At which share of Ni replaced by Fe does the density of Ni2B (I4/mcm) come to 7.53 g/cm³, within 0.03 g/cm³? I settle this with SevenNet-l3i5 calculations in SevenNet 0.13.0. The set of settings I can compute is fixed to 0, 37.5, 62.5, 87.5 and 100 %, and no other setting can be checked.

Run 1 is at 37.5 %. It gives 7.88 g/cm³.

This is too high. With only one run, I cannot tell which way to go, so I try 0 % next. It gives 8.11 g/cm³.

The linear estimate from the last two runs is about 95 %. The closest setting is 100 %. It gives 7.51 g/cm³.

With this the target is met, and I close the search after three runs.

I list the complete sequence of runs below, in the order in which I performed them.

| share replaced (%) | density (g/cm³) |
|---|---|
| 37.5 | 7.88 |
| 0 | 8.11 |
| 100 | 7.51 |